To find out at which strain along [001] under uniaxial stress the volume per atom of ZrH2 (I4/mmm) equals 8.89 Å³ to within 0.01 Å³, a series of PBEsol calculations was run in the unnamed code. Only the settings -3.6, -2.4, -1.2 and 0 % were available for the runs.

The search begins at 0 %, where the result is 8.93 Å³. It is known that stretching a crystal usually gives it more volume. As the current value was too high, this pointed towards −2.4 %, and that run returned 8.84 Å³. According to a straight line through the last two points, the target lies at about −1.1 %. The nearest setting that can be used is −1.2 %, which gives 8.89 Å³. As this falls within the allowed deviation from 8.89 Å³, the search stopped here, having taken three runs in total.